# Which share of In replaced by Sc gives NaInS2 (R-3m) the wanted transverse speed of sound

The question for NaInS2 (R-3m) is which share of In replaced by Sc gives a transverse speed of sound of 2.77 km/s within 0.04 km/s. Runs with PBEsol in VASP settle it. Runs are possible only at 0, 33.3, 66.7 and 100 %, so the answer is limited to these settings.

We start at 66.7 % and obtain 3.20 km/s. Too high, but a single run does not tell us the direction. At 100 % the result is 3.62 km/s. From the last two runs, a linear estimate gives 33 %. At 33.3 %, the closest available setting, the result is 2.91 km/s. The change was in the right direction but too small. The next run, at 0 %, yields 2.77 km/s. This is within the tolerance, so the search stops here.